# Screening of crystals that contain tungsten for a target mean nearest-neighbour distance

The task is to identify which of 11 crystals that contain tungsten has a mean nearest-neighbour distance of 2.645 Å within 0.030 Å. Candidates are calculated one after another with PET-MAD-S 1.6, using UPET.

The following table gives the known mean atomic mass of each candidate.

| candidate | mean atomic mass (u) |
|---|---|
| V3W2C5 (I-4m2) | 58.1 |
| RuW (R-3m) | 142.5 |
| Ta3WC2 (P-3m1) | 125.1 |
| VWB4 (Pmmm) | 46.3 |
| La4CrWO12 (Amm2) | 54.6 |
| Sr2ZnWO6 (I4/m) | 52.0 |
| MgZn2WO6 (I4/m) | 43.5 |
| W2Mo2Si5Ge3 (Pm) | 76.5 |
| CuW (P4/nmm) | 123.7 |
| WMoTeO9 (P3m1) | 45.9 |
| PtRu2W (Amm2) | 145.3 |

The choice of the next candidate was guided by earlier results for crystals that contain tungsten, according to which the mean nearest-neighbour distance mostly rises with the mean atomic mass.

The first candidate is Sr2ZnWO6, for which a mean nearest-neighbour distance of 2.070 Å is obtained.

This result is too low, so a crystal with a higher mean atomic mass is taken next: Ta3WC2, with a mean atomic mass of 125.1 u. It gives 2.166 Å.

Since the value is too low, the search moves to a higher mean atomic mass. For PtRu2W, with 145.3 u, 2.663 Å is obtained.

This is within the tolerance of the target, 2.645 Å, and this crystal is therefore identified as the one sought. The search ended after three runs.